The target is a bulk modulus of 57.64 GPa, within 2.00 GPa. There are 12 crystals of space group Cm that contain sulfur to choose from. Each is calculated in turn with MACE-MPA-0 in MACE 0.3.16. For each candidate, earlier calculations provide the volume per atom. These values are given in the table.

| candidate | volume per atom (Å³) |
|---|---|
| HfSn3Se2S6 | 24.96 |
| KNaPt4Se3S3 | 24.00 |
| Mg2ZnCdS4 | 23.12 |
| La4Te3SO4 | 22.51 |
| TiSn3Se2S6 | 23.87 |
| MnZnCd2S4 | 23.61 |
| Ta3Se3S | 19.08 |
| Zn4Cd2Te2SeS3 | 25.80 |
| CoNiSnS4 | 18.62 |
| ZrSn3Se2S6 | 25.15 |
| Zn3HgSe2S2 | 23.51 |
| Cd2Bi2S4IBr | 27.54 |

Earlier results for crystals of space group Cm that contain sulfur show a trend. Those with a larger volume per atom mostly have a lower bulk modulus. We use this to guide the choice.

For ZrSn3Se2S6, the first candidate, the calculated bulk modulus is 32.18 GPa.

The result is below the target. The next choice is La4Te3SO4, with a smaller volume per atom of 22.51 Å³. It gives 72.97 GPa.

By a linear estimate, the target needs a volume per atom of about 23.50 Å³. Among the remaining crystals, Zn3HgSe2S2 is closest at 23.51 Å³. Its result is 55.76 GPa.

The result is close enough to the target of 57.64 GPa. This crystal is the answer, found after three runs.